SrHg (CsCl type): setting the Young's modulus with the share of Sr replaced by Ba

The question here is at which share of Sr replaced by Ba the Young's modulus of SrHg (CsCl type) reaches 35.96 GPa, within 0.50 GPa. We answer it with PET-OMAD-S calculations in UPET 0.3.1. The available settings are limited to 0, 33.3, 66.7 and 100 %.

We start at 66.7 % and get 37.78 GPa. Too high so far. To see which way the value moves, we make a second run at 0 %, which gives 46.19 GPa. The last step went the wrong way, so we try 100 %, on the other side. It gives 35.94 GPa. That is within the tolerance, so the search ends here.